Screening crystals that contain niobium for a chosen mean nearest-neighbour distance

Which of these 9 crystals that contain niobium has a mean nearest-neighbour distance of 2.556 Å, within 0.020 Å? To answer that, the candidates were calculated one at a time with AM05 in VASP. The mean atomic mass of every candidate was known beforehand. Here it is:

```
candidate            structure  mean atomic mass (u)
TaNb2WP4                  Amm2                    84
NbPbO3        cubic perovskite                    70
YNbO4                    P-4m2                    41
NbN                zinc blende                    53
NbInO4                   P-4m2                    45
NbWMo2Si4Ge4                P1                    73
NbGaPb2O6                 Amm2                    67
TaNb2N3                    R32                    68
Nb3W5                    Im-3m                   150
```

A helpful pattern from earlier work on crystals that contain niobium is that those with a higher mean atomic mass mostly have a larger mean nearest-neighbour distance. We can use that to decide which candidate to try.

The search begins with NbPbO3. Its mean nearest-neighbour distance is 2.198 Å. This is less than the target, which points toward a higher mean atomic mass. TaNb2WP4, with 84 u, gives 2.479 Å. The result is below the target. I therefore moved to a crystal with a higher mean atomic mass, namely Nb3W5 (150 u), which gives 2.760 Å. So the search ends here with no hit. It is worth seeing how that conclusion is reached. The results and the guiding rule together say the wanted crystal should have a mean atomic mass between 84 u and 150 u, and when I checked the candidates we had not run yet, none of them fell between those values. The closest result was TaNb2WP4's, at 2.479 Å.